Runs with vdW-DF-cx in SIESTA 5.4.2 determine at which biaxial strain in the (001) plane the mean nearest-neighbour distance of Ga2AsN (Cm) comes to 2.1477 Å, within 0.0006 Å. The settings open to calculation are -1, -0.5, 0, +0.5 and +1 %, and no others.

The first run, at 0 %, gives 2.1443 Å.

The current value is too low. It is known that stretching a crystal usually moves its atoms apart. The next setting is therefore +1 %, giving 2.1508 Å.

Taking the last two runs as a straight line, the target falls at about +0.52 %. The closest setting available, +0.5 %, yields 2.1477 Å.

The result is within the tolerance, and the search stops.